Which of 8 films with (11-20) faces that contain fluorine has a surface energy of 0.61 J/m², within 0.01 J/m²? Calculations with PET-MAD-S 1.6+D3(BJ) in UPET are run for one candidate at a time.

The table below lists the mean nearest-neighbour distance for each candidate. These values come from earlier calculations.

| candidate | crystal structure | film | mean nearest-neighbour distance (Å) |
|---|---|---|---|
| CsRbTiF6(11-20) | P3m1 | 6.0 Å | 2.07 |
| CsRbSnF6(11-20) | P3m1 | 9.3 Å | 2.17 |
| RbLaF4(11-20) | R-3m | 6.2 Å | 2.39 |
| Sr2CaF6(11-20) | P-3m1 | 3.9 Å | 2.31 |
| KAsF6(11-20) | R-3 | 3.7 Å | 1.86 |
| SrPbF4(11-20) | R-3m | 6.3 Å | 2.44 |
| BaCaF4(11-20) | R-3m | 4.1 Å | 2.30 |
| CsLaNF(11-20) | R3m | 3.9 Å | 2.40 |

For films with (11-20) faces that contain fluorine, those with a larger mean nearest-neighbour distance have mostly shown a higher surface energy in earlier results. The choice of the next candidate follows this pattern.

The first candidate is CsRbSnF6(11-20). Its surface energy comes out as 0.45 J/m².

The target lies above this value. The next crystal should have a larger mean nearest-neighbour distance, and RbLaF4(11-20), at 2.39 Å, is chosen. Its result is 0.61 J/m².

This is the crystal that was looked for. No further candidate needs to be examined.